## Crystals of space group P3m1: search for a set mean nearest-neighbour distance

This search looked for a crystal among 9 crystals of space group P3m1 whose mean nearest-neighbour distance came to 2.1525 Å within 0.0300 Å, calculating each candidate in turn with r2SCAN in GPAW 26.7.0. The known values of mean atomic mass for the candidates were:

\begin{tabular}{lr}
\hline
candidate & mean atomic mass (u) \\
\hline
CsKSn2P2 & 79 \\
Zr2Si3Sn2C3 & 54 \\
Al7Si7Ge2 & 33 \\
CdHgS2 & 94 \\
Mo3Si5C8 & 33 \\
CaGaGeH & 46 \\
Ti2NbW3N6 & 69 \\
MgSnPbTe3 & 122 \\
MgZnSe2 & 62 \\
\hline
\end{tabular}

Since earlier results for crystals of space group P3m1 had mostly paired a higher mean atomic mass with a larger mean nearest-neighbour distance, this relation was used to pick the next candidate.

1. First, Mo3Si5C8 was calculated, giving 1.9197 Å.
2. A result that low called for a higher mean atomic mass. The next candidate, Zr2Si3Sn2C3, with a mean atomic mass of 54 u, gave 2.1397 Å.

With this result, the crystal that had been sought was found after two runs.